Question: which of 10 crystals of space group Cmcm that contain oxygen reaches a volume per atom of 13.68 Å³, within 0.10 Å³? Candidates are taken one by one and calculated with PBE+U in VASP 6.6.1. For every candidate the mean atomic mass is known in advance. It is given in the table below.

```
candidate	mean atomic mass (u)
MnCrNiO4	32.8
NaMnGeO4	30.7
RbNaMnO3	35.2
La3FePbO8	62.1
Na4CrPdO5	30.0
Cr3Ga2InO9	36.9
Co2BiAsO6	49.8
NaMnTlO4	49.5
In2Ni2O5	47.4
Na4Li2VO5	19.7
```

Earlier results for crystals of space group Cmcm that contain oxygen show that those with a higher mean atomic mass mostly have a larger volume per atom. This guides the choice of the next candidate.

For La3FePbO8, the first candidate, the result is 15.73 Å³. That is above the target, so the next candidate has a lower mean atomic mass: In2Ni2O5, at 47.4 u. It gives 13.23 Å³. A linear estimate through the last two points gives a mean atomic mass of about 50.0 u. The remaining crystal closest to that is Co2BiAsO6, at 49.8 u. It comes out at 13.65 Å³. That matches the target 13.68 Å³ within the tolerance, and the search ends after three runs.